For NdZn2Si2 (I4/mmm), a lattice parameter c of 10.4021 Å is targeted, with a tolerance of 0.0100 Å. The pressure is varied, and each setting is calculated with PBEsol in VASP. Each calculation must use one of the settings 0, 2, 4 and 8 GPa. Settings outside this list are not available.

Starting at 0 GPa, the calculation returns 10.4264 Å. The value obtained so far was too high. It is known that pressure usually shortens the lattice parameters. The next run therefore used 2 GPa, on the side this points to. It gave 10.3750 Å. The target of 10.4021 Å lies between the results for 0 GPa and 2 GPa. These two settings are neighbours among those available. Neither result lies within the tolerance. The closer of the two is 0 GPa, with 10.4264 Å. A straight line between the two results reaches the target at about 0.9 GPa.